The question addressed here is which biaxial strain in the (001) plane gives Na3AgO (Pm-3m) a volume per atom of 18.94 Å³, to within 0.05 Å³. Runs are carried out with PBEsol in CP2K. Only the settings -2.4, -1.6, -0.8 and 0 % are available for these runs.

The first run, at 0 %, gives 19.08 Å³.

It is known that stretching a crystal usually gives it more volume. With the present value too high, the search therefore moves to -0.8 %, which returns 18.84 Å³. Linear interpolation between the results for -0.8 % and 0 % reaches the target of 18.94 Å³ at about -0.47 %, which is not an available setting. Neither neighbour lies within tolerance, and the nearer result is that of -0.8 %, at 18.84 Å³.